Which of 11 crystals that contain germanium has a mean nearest-neighbour distance of 2.37 Å, within 0.02 Å? I calculate the mean nearest-neighbour distance with MS2 in GPAW, one candidate at a time.

As a guide, here is the known mean atomic mass of each candidate.

```
candidate           mean atomic mass (u)
SiGe2Sn (P-4m2)                    73.01
SiGe5 (P3m1)                       65.21
Ge4TeSe3 (R3m)                     81.88
TiGeO4 (P-4m2)                     30.75
Ge5Sn (P3m1)                       80.31
Si3Ge2PbC2 (Cm)                    57.59
GePb (zinc blende)                139.91
GeTe (rock salt)                  100.11
Fe3Ge (Cu3Au type)                 60.04
Si5Ge (P3m1)                       35.51
SiGe (Pmma)                        50.36
```

Earlier results for crystals that contain germanium show that those with a higher mean atomic mass mostly have a larger mean nearest-neighbour distance. I use this to guide my choice.

The first candidate is Fe3Ge. Its mean nearest-neighbour distance comes out as 2.55 Å. That is too high, so I turn to a crystal with a lower mean atomic mass: Si5Ge, whose mean atomic mass is 35.51 u. It gives 2.36 Å. So this is the crystal the search was after, and I stop here.